# Search over strain along [0001] under uniaxial stress for a given mean nearest-neighbour distance of Si11Ge3 (R3m)

At which strain along [0001] under uniaxial stress does the mean nearest-neighbour distance of Si11Ge3 (R3m) come to 2.369 Å, within 0.001 Å? Calculations with PBEsol in CP2K 2026.2 are used to answer this. Results can be obtained for -1, -0.5, 0, +0.5 and +1 %, and for no setting in between or beyond.

At 0 %, the first calculation gives 2.374 Å.

The value so far is too high. Since stretching a crystal usually moves its atoms apart, the next setting is -0.5 %, which gives 2.368 Å.

This run is within the tolerance. No further settings are tried.